One candidate at a time, LDA calculations in CP2K give the minimum direct gap of 12 crystals that contain potassium, until one reaches 1.28 eV within 0.10 eV.

Each candidate's formation energy, as obtained in earlier calculations, is given in the table.

| candidate | formation energy (eV/atom) |
|---|---|
| KYCdN2 (P-4m2) | -0.578 |
| RbKAl2Br8 (Cmmm) | -1.587 |
| KCdHCO3 (P-6m2) | -1.382 |
| KCdCClO3 (P-6m2) | -1.655 |
| CsKMgS2 (P-4m2) | -0.912 |
| CsKMgSe2 (P-4m2) | -0.829 |
| KScTi2O6 (Amm2) | -3.257 |
| KSnAs (P6_3mc) | -0.421 |
| KCdCO3F (P-6m2) | -1.909 |
| RbKAl2Cl8 (Cmmm) | -1.866 |
| KScO2 (R-3m) | -3.127 |
| CsKMgTe2 (P-4m2) | -0.713 |

For crystals that contain potassium, earlier results show that a higher formation energy mostly goes with a smaller minimum direct gap, and the choice of candidates follows this.

KCdCClO3 comes first and gives 1.39 eV. Since the value exceeds the target, RbKAl2Br8 follows, with a higher formation energy (-1.587 eV/atom) and a result of 2.28 eV. The rule of thumb fails for RbKAl2Br8, whose result moved away from the target. So the formation energy alone does not determine the outcome. The search continues. To lower the result, KYCdN2 is chosen for its higher formation energy of -0.578 eV/atom. It gives 1.29 eV. The result meets the target of 1.28 eV within tolerance, and the search ends with this crystal after three runs.